## Which of the crystals of space group R3m has the elastic constant C13 we want

Among 11 crystals of space group R3m, is there one whose elastic constant C13 comes to 76 GPa, within 3 GPa? The elastic constant C13 of each candidate is worked out in turn, using PBE in GPAW.

Here are the candidates alongside their mean nearest-neighbour distance, as found in earlier calculations.

| candidate | mean nearest-neighbour distance (Å) |
|---|---|
| BaCeO2F2 | 2.3534 |
| Cu3AgSO | 1.9810 |
| K4BeAsP | 2.7818 |
| Sr2ClF3 | 2.5295 |
| YScN2 | 2.1472 |
| B2PN | 1.6939 |
| Si3Ge7 | 2.4364 |
| Li2AlGaGe2 | 2.6091 |
| Li3GaIn | 2.7638 |
| ScTaPd2Sn2 | 2.6883 |
| NaAgBrCl | 2.8498 |

Earlier results for crystals of space group R3m show that those with a larger mean nearest-neighbour distance mostly have a lower elastic constant C13, which helps to guide the choice.

The search opens with Cu3AgSO, and the result is 61 GPa. Too low, so we turn to a smaller mean nearest-neighbour distance, choosing B2PN (1.6939 Å), which gives 73 GPa. This is the crystal being sought, so the search ends here.